This search covers 8 crystals of space group Fm-3m. The aim is a Sommerfeld coefficient of 1.648 mJ/(K²·mol of atoms), with a tolerance of 0.100 mJ/(K²·mol of atoms), and the Sommerfeld coefficient is computed with PBEsol+DMFT in w2dynamics 1.1.5 on the bands of Quantum ESPRESSO 7.5 for one candidate at a time. Before these calculations, the structures had already been relaxed with r2SCAN. The calculations assume a paramagnet at 600 K.

For each candidate, the quasiparticle mass enhancement is known from previous calculations, as listed below.

```
candidate,mass enhancement
BaSrNb2O6,1.22
V3W,1.28
WMo3,1.08
Pd3Sn,1.03
Fe7Ni,4.20
AlPd7,1.16
VW3,1.06
Pd7W,1.05
```

Earlier results for crystals of space group Fm-3m show that those with a larger quasiparticle mass enhancement mostly have a larger Sommerfeld coefficient. We use this to guide the choice of candidates. A first run for VW3 yields 1.118 mJ/(K²·mol of atoms). Too low. We therefore moved to a larger quasiparticle mass enhancement and took AlPd7, with 1.16. It yields 2.981 mJ/(K²·mol of atoms). Too high. We therefore moved to a smaller quasiparticle mass enhancement and took WMo3, with 1.08. It yields 1.676 mJ/(K²·mol of atoms). This crystal is the one we were looking for, so the search stops here.